# Reaching a target band gap in ZnCd2Te2S (Imm2) by varying the biaxial strain in the (001) plane

To find the biaxial strain in the (001) plane at which ZnCd2Te2S (Imm2) has a band gap of 0.459 eV, within 0.008 eV, a series of LDA calculations was run in GPAW 26.7.0. Only the settings -2, -1, 0, +1 and +2 % were available for the runs.

At 0 %, the first calculation gives a value of 0.539 eV.

As the result is too high and the direction of change is not yet known, we try -2 % next and obtain 0.455 eV.

This is within the tolerance of the target, so the search ends here.